## A target density among crystals of two elements

Using VASP 6.6.1 at the PBE level, we looked for a crystal among 11 crystals of two elements whose density is 10.5 g/cm³, within 0.3 g/cm³, one calculation at a time. The candidates with their known mean atomic mass:

```
candidate    structure  mean atomic mass (u)
MoSn            P6/mmm                   107
HoS4             P-43m                    59
Hf4C             P-3m1                   145
Au3Br2           P-3m1                   150
WSi2       cubic Laves                    80
Si3S2           I4/mmm                    30
PbSe              Cmcm                   143
La2Ir           P6/mmm                   157
TaSi2           P4/mmm                    79
Sc3Be       Cu3Au type                    36
Sc3W             P-6m2                    80
```

The choice is guided by earlier results for crystals of two elements: in these, a higher mean atomic mass usually comes with a higher density. The search starts with Si3S2, giving 2.8 g/cm³. Since the value falls short, we chose PbSe, with a higher mean atomic mass of 143 u, and obtained 7.9 g/cm³. The value is too low, so the next candidate, Au3Br2, has a higher mean atomic mass (150 u). It yields 10.7 g/cm³. This meets the target of 10.5 g/cm³, so it is the crystal in question.